Determination of the pressure at which NiCu7 (Cmmm) reaches a specified lattice parameter c

At which pressure does the lattice parameter c of NiCu7 (Cmmm) come to 5.05 Å, to within 0.01 Å? Calculations with EAM in LAMMPS are used to answer this. Calculations are available only at the following settings: 0, 4, 8, 12 and 16 GPa.

A first calculation at 16 GPa returns 4.94 Å. So far the result is too low. It is known that pressure usually shortens the lattice parameters. The search therefore moves to 12 GPa, which yields 4.97 Å. A straight line through the last two runs reaches the target at about 1.3 GPa. The nearest available setting is 0 GPa, which gives 5.10 Å. The straight line defined by the last two runs meets the target at approximately 4.6 GPa. The next run is therefore made at 4 GPa, the nearest available setting, giving 5.05 Å. This lies within the tolerance around the target of 5.05 Å, and the search ends after four runs.